## Screening point defects in crystals that contain silicon for a target substitution energy

We sought which of 9 point defects in crystals that contain silicon has a substitution energy of 0.79 eV, within 0.10 eV, calculating the substitution energy one candidate at a time with PET-MAD-S 1.6 in UPET 0.3.1.

The following table collects the changes in volume per atom of the candidates, which are known from earlier calculations.

```
candidate  crystal structure                      defect  change in volume (%)
Si7C                   P-43m   P-doped, cell of 32 atoms                  3.23
Si4GeC3                 Amm2   P-doped, cell of 32 atoms                 -1.19
MoSi2                 P6_222  In-doped, cell of 27 atoms                  2.91
HfPtSi2               Pmn2_1  As-doped, cell of 32 atoms                  2.79
GaCuSiSe4                I-4  Cd-doped, cell of 35 atoms                  1.38
Cr3Si                  Pm-3n  Ga-doped, cell of 32 atoms                  0.59
SrSi2               I4_1/amd  La-doped, cell of 30 atoms                 -0.84
MoSiGe                  I4mm   W-doped, cell of 27 atoms                  0.03
NbSiC2                   R3m  Bi-doped, cell of 28 atoms                  4.76
```

Among point defects in crystals that contain silicon, a larger change in volume per atom has mostly gone with a higher substitution energy in earlier results, and the choice of candidates is guided by this. The search starts with In-doped MoSi2, which yields a substitution energy of 1.85 eV. Being too high, this led us to a candidate with a smaller change in volume per atom, namely Cd-doped GaCuSiSe4 (1.38 %), for which the calculation gives 0.51 eV. The value lies below the target, and the next candidate, As-doped HfPtSi2, has a larger change in volume per atom of 2.79 %. It yields 0.90 eV. The search therefore concludes without finding a suitable crystal. According to the guiding rule and the values obtained so far, the change in volume per atom of the wanted crystal should lie between 1.38 % and 2.79 %, but every untried candidate lies outside this window. The nearest value, 0.90 eV, was found for As-doped HfPtSi2.